This part of the report searches for the biaxial strain in the (001) plane that gives Sr2HfTiO6 (P4/m) an in-plane stress of −2.1 GPa, within 0.4 GPa, based on calculations with PBE in VASP. Only the settings -1.5, -0.75, +0.75 and +1.5 % were available for the runs.

Starting at +1.5 %, the calculation returns 4.3 GPa.

It is known that more stretching needs more tensile stress. As the current value was too high, this pointed towards −0.75 %, and that run returned −2.3 GPa.

Finally, −0.75 % gives −2.3 GPa, meeting the target of −2.1 GPa after two runs.